Which of the 13 films that contain nitrogen has a minimum direct gap of 2.055 eV, to within 0.100 eV? Calculations with r2SCAN in VASP answer this, taking one candidate at a time. For each candidate, the mean nearest-neighbour distance is available from earlier calculations. The values are these:

| candidate | crystal structure | film | mean nearest-neighbour distance (Å) |
|---|---|---|---|
| YN(110) | rock salt | 10.3 Å | 2.281 |
| Si2N2O(110) | Cmc2_1 | 9.4 Å | 1.647 |
| AlGaPN(11-20) | P3m1 | 8.7 Å | 1.995 |
| Al2PN(11-20) | R3m | 5.2 Å | 1.961 |
| Sc2AlN3(001) | C2/m | 5.9 Å | 1.952 |
| TaNO(100) | P2_1/c | 9.8 Å | 1.982 |
| AlN(110) | zinc blende | 12.4 Å | 1.853 |
| Hf2N2O(101) | I4/mmm | 11.2 Å | 2.000 |
| AlGaIn4N6(010) | Cm | 5.1 Å | 1.982 |
| Sc4InN5(110) | I4/mmm | 4.5 Å | 2.155 |
| AlGa2N3(100) | Cmc2_1 | 14.2 Å | 1.886 |
| Al2Ga3SbAs3N3(10-10) | P31m | 15.4 Å | 2.112 |
| YSc4N5(100) | C2/m | 9.3 Å | 2.103 |

Earlier results for films that contain nitrogen show that those with a larger mean nearest-neighbour distance mostly have a smaller minimum direct gap. This guides the choice of the next candidate.

Run 1: YSc4N5(100), 0.910 eV. Too low. Next: Al2PN(11-20), with a smaller mean nearest-neighbour distance (1.961 Å). Result: 1.226 eV. The value is below the target, which calls for a smaller mean nearest-neighbour distance. AlN(110), at 1.853 Å, gives 3.570 eV. From a straight line through the two latest results, the mean nearest-neighbour distance sought is about 1.923 Å, so Sc2AlN3(001), whose mean nearest-neighbour distance of 1.952 Å is nearest among those remaining, is calculated next. It gives 1.999 eV. With this result the crystal matches the target of 2.055 eV within the tolerance, and the search stops.